The task: find one of 9 crystals that contain tin whose volume per atom is 23.14 Å³, within 0.40 Å³. We calculate candidates one by one with rev-vdW-DF2 in VASP 6.6.1. The mean atomic mass needs no new calculation. The table shows it for each candidate.

\begin{tabular}{lrr}
\hline
candidate & structure & mean atomic mass (u) \\
\hline
HfSn2S6 & C2/m & 67.59 \\
GeSn3AsS2Cl & Pm & 75.41 \\
SnPbO2 & Pbcm & 89.48 \\
SnTe & zinc blende & 123.16 \\
Hg2SnTe2Se & P3m1 & 142.34 \\
SiSn & Pmma & 73.40 \\
PtSi2SnC2 & P3m1 & 65.66 \\
Sn2SeS3 & C2/m & 68.76 \\
CuSn3O4 & Fmm2 & 60.46 \\
\hline
\end{tabular}

Among crystals that contain tin, a higher mean atomic mass mostly goes with a larger volume per atom, as earlier results show. This guides our next pick. First we calculate Sn2SeS3. We get 23.97 Å³. The result lies above the target. The next candidate needs a lower mean atomic mass. We take HfSn2S6 (67.59 u) and get 22.89 Å³. This is within the tolerance of the target, and the search stops after two runs.